The biaxial strain in the (100) plane at which the density of ZrVP (Pnma) reaches 6.25 g/cm³, within 0.01 g/cm³, is sought. It is determined by calculations with SevenNet-l3i5 in SevenNet. Calculations are available only at the settings -1.5, -1, -0.5 and 0 %.

The first run, at 0 %, gives 6.22 g/cm³. A value that is too low has been obtained up to this point. Given that stretching a crystal usually lowers its density, the next run is made at -1 %. The result is 6.28 g/cm³. From a straight line through the two latest points, the target is expected at about -0.50 %. A run at -0.5 %, the nearest possible setting, gives 6.25 g/cm³. The target of 6.25 g/cm³ is thus reached within the tolerance, and the search ends here.